### Search over biaxial strain in the (001) plane for a target density in Ba2TaFeO6 (P4/mmm)

Sought here is the biaxial strain in the (001) plane at which Ba2TaFeO6 (P4/mmm) attains a density of 7.324 g/cm³, within 0.010 g/cm³, as calculated with PET-OMat-S in UPET. For this search, the permitted settings are -1.6, -0.8, 0, +0.8 and +1.6 % and no others.

A first run at 0 % results in 7.265 g/cm³.

So far the value is too low. Since stretching a crystal usually lowers its density, the next setting lies on the side that corrects this, and -0.8 % gives 7.329 g/cm³.

The target of 7.324 g/cm³ is met within the tolerance, and no further runs are needed.